# Matching a wanted band gap within a set of crystals that contain phosphorus

This search looks among 12 crystals that contain phosphorus for one with a band gap of 1.419 eV, within 0.050 eV. Candidates are calculated one by one with PBE0 in VASP 6.6.1. Relaxation of the structures was done earlier, with r2SCAN. For each candidate, the known mean atomic mass is shown in the table.

```
candidate      structure  mean atomic mass (u)
AlGaIn3P5            R3m                  59.6
AlInAsP             P3m1                  61.9
Cd2SiGeAs2P2          C2                  67.2
ScAl4Ga2InP8          Pm                  40.9
Al4In2As3P3           Cm                  54.6
Al3Ga2InSb4P2         C2                  73.7
CuSiPS               R3m                  38.7
Zn2Sn2Sb3P            C2                  95.6
AlIn4As3P2            Cm                  77.3
Ag6AsPS8              Pm                  63.1
AlGa2InP4           P3m1                  50.6
AlIn5As5P             Pm                  83.9
```

We choose candidates using a trend in earlier results for crystals that contain phosphorus. In these, the band gap is mostly smaller when the mean atomic mass is higher. The first candidate is Ag6AsPS8. Its band gap comes out at 2.535 eV. The value exceeds the target. Zn2Sn2Sb3P, whose mean atomic mass is higher at 95.6 u, is calculated next. It gives 1.276 eV. Since the value is too low, we move to a lower mean atomic mass. The candidate is AlIn5As5P (83.9 u), which gives 1.434 eV. This matches the target of 1.419 eV. The search stops with this crystal.